For TaMoTe4 (single layer), a film height of 3.738 Å is wanted, within 0.008 Å. The biaxial strain in its plane that gives it is found from PBE calculations in Quantum ESPRESSO 7.5. Runs are possible only at 0, +1, +2 and +3 %.

First, +3 % is tried. It gives 3.622 Å. Too low a value was returned by the first run. That run had been made at an extreme setting. For this reason the remaining candidates all lie on one side, and +1 % is taken next. The result is 3.738 Å. The tolerance is met, so no further runs are needed.